Picking a crystal from films with (11-20) faces by its band gap

Among 10 films with (11-20) faces, I wanted one with a band gap of 2.21 eV, to within 0.07 eV. The band gap was calculated with HSE06 in the unnamed code for one candidate at a time. Earlier calculations already give the mean nearest-neighbour distance for all candidates. Here they are:

| candidate | crystal structure | film | mean nearest-neighbour distance (Å) |
|---|---|---|---|
| SrMg2As2(11-20) | P-3m1 | 13.2 Å | 2.7382 |
| CoAs2O6(11-20) | P-31m | 4.8 Å | 1.7552 |
| ZnAl4As4Se(11-20) | R3m | 4.0 Å | 2.3782 |
| CdSnO3(11-20) | R3c | 11.1 Å | 2.0528 |
| MgZn2P2(11-20) | P-3m1 | 7.8 Å | 2.4368 |
| BaAgP(11-20) | P6_3/mmc | 4.4 Å | 2.7095 |
| Hf2CN4(11-20) | P-3m1 | 3.5 Å | 1.6579 |
| CaCu2S2(11-20) | P-3m1 | 15.4 Å | 2.4368 |
| Ca2SF2(11-20) | P-3m1 | 9.7 Å | 2.3855 |
| Mg2CdHgTe4(11-20) | P3m1 | 11.4 Å | 2.7702 |

Among films with (11-20) faces, a larger mean nearest-neighbour distance has mostly gone with a smaller band gap in earlier results, so I let that guide which candidate to try.

I started with Mg2CdHgTe4(11-20), which gives 2.13 eV. Below the target, so I went to a smaller mean nearest-neighbour distance. SrMg2As2(11-20) (2.7382 Å) gives 1.92 eV. SrMg2As2(11-20) broke the rule of thumb, moving away from the target, so mean nearest-neighbour distance is only a rough guide. The search continued. Since the result is below the target, I picked BaAgP(11-20), with a smaller mean nearest-neighbour distance of 2.7095 Å. Its result is 1.16 eV. For BaAgP(11-20) the value went the wrong way despite its mean nearest-neighbour distance. The rule of thumb does not hold every time, and I carried on. To bring the value up I chose CdSnO3(11-20), with a smaller mean nearest-neighbour distance (2.0528 Å). It gives 2.23 eV. That matches the target of 2.21 eV within the tolerance, so this crystal is the one, found after four runs.